# Screening of point defects in crystals that contain arsenic for a chosen change in volume per atom

The question is which of 13 point defects in crystals that contain arsenic has a change in volume per atom of 2.048 %, within 0.100 %. The change in volume per atom is calculated with PBEsol in the unnamed code, one candidate at a time. Earlier calculations give the distance to the site's neighbours for every candidate. The table lists them.

```
candidate,crystal structure,defect,mean distance to neighbours (Å)
Ga3In2As5,I-4m2,"Ge-doped, cell of 30 atoms",2.52
AlGa5SbAs5,P3m1,20% Ge,2.47
Al2GaAs2P,Cm,"Se-doped, cell of 36 atoms",2.53
Al2InAsP2,P3m1,"Se-doped, cell of 54 atoms",2.60
NaZnAs,P4/nmm,"Ga-doped, cell of 24 atoms",2.58
In3As2P,Pmm2,"Se-doped, cell of 24 atoms",2.74
Nb4As3P,Cm,"Sb-doped, cell of 48 atoms",2.68
InMo6As,Pm-3,"Si-doped, cell of 32 atoms",2.71
TiAs,NiAs type,"Fe-doped, −0.8% biaxial strain in the (0001) plane, cell of 36 atoms",2.49
GaInAs2,P3m1,"Zn-doped, cell of 32 atoms",2.42
Al2In5Sb3As4,R3m,"Ga-doped, cell of 42 atoms",2.62
AlGaIn2As2P2,Fmm2,"Fe-doped, cell of 32 atoms",2.33
AlGa5As3P3,Cm,"Sn-doped, cell of 36 atoms",2.55
```

Earlier results for point defects in crystals that contain arsenic show a trend. Those with a larger distance to the site's neighbours mostly have a larger change in volume per atom. This guides the choice of candidates.

Run 1: Zn-doped GaInAs2. Result: −2.100 %.

The last result is too low. A crystal with a larger distance to the site's neighbours is next. This is Se-doped In3As2P, with a distance to the site's neighbours of 2.74 Å. It gives 2.220 %.

Linear estimate: distance to the site's neighbours of about 2.73 Å. Nearest remaining candidate: Si-doped InMo6As, at 2.71 Å. Result: −1.499 %.

Outcome: no crystal found. Range expected for the distance to the site's neighbours: 2.71 Å to 2.74 Å. This range follows from the results so far and the search rule. No untried candidate lies within it. Closest result: 2.220 %, obtained for Se-doped In3As2P. Runs made in total: three runs.